## Controlling the lattice parameter a of Ti2NbMo3N6 (P3m1) through the pressure

We searched for the pressure that brought the lattice parameter a of Ti2NbMo3N6 (P3m1) to 2.950 Å, within 0.001 Å, using MACE-MPA-0 calculations performed with MACE. The grid of settings comprised 0, 2.5, 5 and 7.5 GPa only.

At 0 GPa, the initial calculation yielded 2.966 Å. The run so far had given a value that was too high. The next setting, 5 GPa, was taken on the side indicated because pressure usually shortens the lattice parameters. It yielded 2.950 Å. This lay close enough to the target of 2.950 Å, and the search stopped after two runs.